Searching crystals that contain gallium for a chosen formation energy

Out of 9 crystals that contain gallium, which one comes to a formation energy of -0.4619 eV/atom, within 0.0800 eV/atom? We check the candidates one after another with MACE-MPA-0 in MACE.

Earlier calculations already give the mean nearest-neighbour distance of each candidate, as listed below.

```
candidate     structure  mean nearest-neighbour distance (Å)
TaNb3Ga4O16       I-42m                                 1.99
AlGa3In4O12          R3                                 2.02
GaCdCuO3           P3m1                                 2.11
Ga2In3SbAs4        Imm2                                 2.61
Al2Ga2InAsP4         Cm                                 2.41
AlGa3In2As6          Cm                                 2.51
Al3Ga2As4P         Imm2                                 2.45
Nb3Ga             Pm-3n                                 2.66
ScGaIn2O6         P-6m2                                 2.06
```

For crystals that contain gallium, earlier results show that mean nearest-neighbour distance and formation energy tend to rise together: a larger mean nearest-neighbour distance mostly means a higher formation energy. We use this to pick the next candidate.

The search begins with TaNb3Ga4O16, giving -2.4260 eV/atom. That falls short of the target, which points to a larger mean nearest-neighbour distance. The choice is AlGa3In2As6, with a mean nearest-neighbour distance of 2.51 Å, and it comes out at -0.3240 eV/atom. Drawing a straight line through the last two points suggests a mean nearest-neighbour distance of roughly 2.48 Å. The nearest remaining candidate is Al3Ga2As4P (2.45 Å), which gives -0.4506 eV/atom. That settles it: this crystal is the one we were after.